## Setting the volume per atom of SiC (R3m) through the biaxial strain in the (0001) plane

The question here is at which biaxial strain in the (0001) plane the volume per atom of SiC (R3m) reaches 10.9 Å³, within 0.1 Å³. I answered it with MEAM calculations in LAMMPS. Keep in mind that we can run it at 0, +1, +2 and +3 %, and at no other setting.

The first run, at +1 %, gave 10.5 Å³.

The value so far is too low. Since stretching a crystal usually gives it more volume, the next setting belongs on the side that corrects this, so I tried +3 %, which gives 10.9 Å³. That meets the target within the tolerance, so there was no need to go further. In all, the search used two runs.